The search concerns 11 crystals of space group R-3m, and the goal is a band gap of 4.60 eV, within 0.20 eV. With r2SCAN in Quantum ESPRESSO, the candidates are calculated one at a time. The structures used here are those obtained from a preceding relaxation with PBEsol.

Already available for all candidates is the mean atomic mass, listed in the following table.

| candidate | mean atomic mass (u) |
|---|---|
| KClF2 | 28.14 |
| CrCuS2 | 44.92 |
| Cs4HfTiCl12 | 65.74 |
| K | 39.10 |
| K2MgC2O6 | 20.23 |
| YSc4N5 | 33.88 |
| Zr2CN | 52.12 |
| ZrTi2B6 | 27.98 |
| K2CaC2O6 | 21.66 |
| K2SrC2O6 | 25.98 |
| AuPd | 151.69 |

Within crystals of space group R-3m, earlier results show the band gap mostly falling as the mean atomic mass rises, so that a higher mean atomic mass points to a smaller band gap. This guides the selection. We begin with CrCuS2, which gives 1.18 eV. With the last value too low, K2CaC2O6 is taken next, as its mean atomic mass (21.66 u) is lower. The calculation yields 5.09 eV. The linear estimate from the last two results is a mean atomic mass of about 24.57 u. Closest to this among those left is K2SrC2O6 at 25.98 u, giving 4.49 eV. Since this falls within the tolerance, the search is complete and this crystal is the answer.